Finding, among crystals of four elements, a crystal that meets a required mean nearest-neighbour distance

We seek, among 14 crystals of four elements, a crystal with a mean nearest-neighbour distance of 2.82 Å to within 0.04 Å. Each candidate is calculated in turn with r2SCAN+D3(BJ), using VASP 6.6.1. For guidance we have the mean atomic mass of each candidate, which is known in advance and given in the following table.

| candidate | structure | mean atomic mass (u) |
|---|---|---|
| Sb4Te4SeS | Cm | 110.8 |
| Hf3Te2Se3S | Cm | 117.7 |
| Hf2SnTe2Se4 | P3m1 | 116.3 |
| NbTlTe2Se2 | P-6m2 | 118.4 |
| TaReW2S8 | P2/m | 82.6 |
| TiWSe3S | P3m1 | 83.4 |
| AlIn2B3N6 | P3m1 | 31.1 |
| BSbAsP | R3m | 59.6 |
| V2ReWS8 | Pmm2 | 60.7 |
| ReMo2Se3S3 | Cm | 79.0 |
| BiSbTeSe2 | P2/m | 123.3 |
| W3MoSeS7 | Pm | 79.2 |
| AlGaIn2N4 | P-42m | 47.8 |
| K2Hg3Si2S8 | C2 | 66.2 |

Earlier results for crystals of four elements show that those with a higher mean atomic mass mostly have a larger mean nearest-neighbour distance as well, and this guides the choice among the candidates.

The search starts with W3MoSeS7, and the result is 2.41 Å. Since the result falls short of the target, we turn to a higher mean atomic mass and take Hf2SnTe2Se4, with 116.3 u, which gives 2.75 Å. To raise the result, a crystal with a higher mean atomic mass is chosen, namely NbTlTe2Se2 at 118.4 u, and it yields 2.82 Å. With this value inside the tolerance, the crystal in question has been found.